**Which of the crystals that contain zinc comes closest to the wanted volume per atom**

The goal is a crystal with a volume per atom of 21.1 Å³, within 0.3 Å³, from among 10 crystals that contain zinc. Each candidate is computed separately using HISS in the unnamed plane-wave code.

For all candidates, the mean atomic mass is known in advance. The values are as follows.

| candidate | structure | mean atomic mass (u) |
|---|---|---|
| ScZnCuSe3 | Cm | 68.5 |
| ZnCuAgSnS4 | I-4 | 60.5 |
| ZnCd3Se4 | P3m1 | 89.8 |
| ZnCd3S4 | P3m1 | 66.4 |
| ZnS | P3m1 | 48.7 |
| ZnCd3Te4 | P3m1 | 114.1 |
| MgZnS2 | P3m1 | 38.5 |
| Ti3Zn2W | P4/mmm | 76.4 |
| Zn3In3AsP2Te3 | Cm | 88.4 |
| ZnAg2SnS4 | I-4 | 66.0 |

Previous results for crystals that contain zinc relate the two properties. Those with a higher mean atomic mass mostly have a larger volume per atom, and this directs the choice.

1. ZnAg2SnS4 is calculated first and gives a volume per atom of 23.0 Å³.
2. To bring the value down, a candidate with a lower mean atomic mass is taken: ZnCuAgSnS4, at 60.5 u. The result is 21.4 Å³.

The target was 21.1 Å³. This crystal meets it within the tolerance, so the search stops here.